For Ge2Sb2Te4Se (Cm), the biaxial strain in the (001) plane is varied until the volume per atom reaches 28.23 Å³ within 0.07 Å³. All runs use PBEsol in GPAW. Calculations can be performed at -1.6, -0.8, 0, +0.8 and +1.6 % only.

The first run, at 0 %, gives 28.89 Å³.

-1.6 % is chosen next because the value is too high and stretching a crystal usually gives it more volume. The calculation returns 28.18 Å³.

The result matches the target 28.23 Å³ within the tolerance, so no further runs are needed.

Between the runs, interpolation gives about -1.487 % for exactly 28.23 Å³.